Task: find which of 12 crystals of three elements has a mean nearest-neighbour distance of 2.35 Å, within 0.03 Å. The mean nearest-neighbour distance is calculated for one candidate at a time with PBE in Quantum ESPRESSO.

The known mean atomic mass of each candidate is listed below.

<table>
<tr><th>candidate</th><th>structure</th><th>mean atomic mass (u)</th></tr>
<tr><td>Co3Ni2Pd</td><td>P-3m1</td><td>66.8</td></tr>
<tr><td>AlH3O3</td><td>P2_12_12_1</td><td>11.1</td></tr>
<tr><td>Mg5Te3Se2</td><td>R3m</td><td>66.2</td></tr>
<tr><td>Mg3BeO4</td><td>Cm</td><td>18.2</td></tr>
<tr><td>ZrTi2N3</td><td>I4/mmm</td><td>38.2</td></tr>
<tr><td>ZrNiSi2</td><td>P4/mmm</td><td>51.5</td></tr>
<tr><td>Sc2TeO2</td><td>I4/mmm</td><td>49.9</td></tr>
<tr><td>ZrTi3O8</td><td>Cmmm</td><td>30.2</td></tr>
<tr><td>KTiS2</td><td>R-3m</td><td>37.8</td></tr>
<tr><td>NiRhRu2</td><td>P3m1</td><td>90.9</td></tr>
<tr><td>Ti3SiC2</td><td>P6_3/mmc</td><td>32.6</td></tr>
<tr><td>Fe2Co3Au3</td><td>Pmmm</td><td>109.9</td></tr>
</table>

The choice of candidates follows a trend seen earlier for crystals of three elements. Where the mean atomic mass is higher, the mean nearest-neighbour distance is mostly larger as well.

Starting with Ti3SiC2, the calculated mean nearest-neighbour distance is 2.21 Å. The result is too low. ZrTi2N3, with a higher mean atomic mass (38.2 u), follows and gives 2.10 Å. Contrary to the guiding rule, ZrTi2N3 is further from the target. Other factors besides mean atomic mass are involved, and the search goes on. Since the result is below target, ZrNiSi2 is chosen for its higher mean atomic mass of 51.5 u. It gives 2.72 Å. The value exceeds the target. Next is Sc2TeO2, which has a lower mean atomic mass (49.9 u). Result: 2.34 Å. This crystal meets the target, and no further candidates need to be checked.